Adjusting the minimum optical phonon frequency of CdF2 (fluorite) by biaxial strain in the (001) plane

The question for CdF2 (fluorite) is at which biaxial strain in the (001) plane its minimum optical phonon frequency reaches 223.00 cm⁻¹, within 1.00 cm⁻¹. We answer it with PBEsol calculations in the unnamed code. The calculations can only be run at the following settings: -3.6, -2.4, -1.2 and 0 %.

The first run, at 0 %, gives 214.92 cm⁻¹.

Since the first run, made at the end of the range, gave a value that was too low, every setting that could raise it lies on the same side. We take −1.2 % next and find 222.91 cm⁻¹.

The result therefore meets the target of 223.00 cm⁻¹ within the tolerance, and we end the search.